Tuning the in-plane stress of ZrHfO4 (P-4m2) by biaxial strain in the (100) plane

The target is an in-plane stress of 4.94 GPa for ZrHfO4 (P-4m2), with a tolerance of 0.50 GPa. The setting varied is biaxial strain in the (100) plane, and each point is calculated with LAK in VASP. No settings other than -3, -1.5, +1.5 and +3 % can be run.

We start at -3 % and obtain -9.86 GPa. The current value is too low. It is known that more stretching needs more tensile stress. Accordingly, -1.5 % comes next and yields -4.49 GPa. A straight line through the last two runs reaches the target at about +1.1 %. The nearest available setting is +1.5 %, which gives 3.52 GPa. The last step went the right way but not far enough. Going further, to +3 %, gives 6.07 GPa. Between the neighbouring settings +1.5 % and +3 %, the result crosses 4.94 GPa, but neither setting lands within the tolerance. The nearest result is 6.07 GPa, at +3 %. Interpolating linearly between the two gives about +2.3 % for the target.